What biaxial strain in the (0001) plane gives InN (wurtzite) an elastic constant C33 of 162 GPa, within 3 GPa? PBEsol calculations in Quantum ESPRESSO 7.5 provide the answer. Calculations are available only at 0, +1.2, +2.4 and +3.6 %.

The first run, at 0 %, gives 223 GPa. At the first setting, which lies at one end of those available, the value is too high. It follows that the next candidate is +2.4 %. This run gives 181 GPa. Through the last two results, a straight line meets the target at about +3.5 %, so the next run is at +3.6 %. It gives 160 GPa. This is within the tolerance, so the search ends after three runs.